The aim was a minimum direct gap of 0.955 eV for Al2Ga4As5P (Cm), with a tolerance of 0.030 eV, reached by varying the biaxial strain in the (100) plane. All runs were done in GPAW 26.7.0 at the r2SCAN level. Before these calculations, all structures had been relaxed with PBEsol. Runs were available for -1.5, 0, +1.5 and +3 %, and only for these.

Starting at 0 %, the calculation returned 1.467 eV. A second run was made at +3 %, because the value was too high and one run did not show the direction. This run gave 0.947 eV.

Since this met the target within the tolerance, the search was complete after two runs. An interpolation between the runs placed exactly 0.955 eV near +2.95 %.